Finding a wanted ionisation energy among sheets that contain bromine

I sought, among 16 sheets that contain bromine, a crystal with an ionisation energy of 5.745 eV within 0.090 eV. The ionisation energy was computed with HSE06@PBE in GPAW, one candidate at a time. Before these calculations, I relaxed the structures with a different method, r2SCAN+D3(BJ). Earlier calculations provide the band gap of every candidate, and I collect them here.

\begin{tabular}{lrr}
\hline
candidate & form & band gap (eV) \\
\hline
BiBr3 & single layer & 3.778 \\
InBr3 & 2 layers & 3.934 \\
Bi2BrClO2 & 2 layers & 3.333 \\
Nb2SeS3Br4 & single layer & 2.289 \\
NbS2Br2 & single layer & 2.567 \\
NbSeSBr2 & 2 layers & 1.910 \\
CdGeBr6 & 2 layers & 2.504 \\
AuBr & 2 layers & 2.595 \\
BiBrO & single layer & 3.369 \\
ZrPbBr6 & 2 layers & 3.961 \\
ZrBrN & 3 layers & 3.126 \\
Mg4I5Br3 & single layer & 4.716 \\
MoTe4Br & 2 layers & 1.398 \\
IrBr3 & 2 layers & 2.917 \\
Cd3Br4Cl2 & single layer & 4.604 \\
CdBr2 & turned 180°, Br over Cd & 4.176 \\
\hline
\end{tabular}

Earlier results for sheets that contain bromine show that those with a larger band gap mostly have a higher ionisation energy. I use this to guide the choice of the next candidate.

A first calculation, for ZrBrN, gives 7.042 eV. Too high. The next choice is therefore NbSeSBr2, with a smaller band gap of 1.910 eV. Its result is 5.774 eV. This crystal is the one sought, and two runs were enough to find it.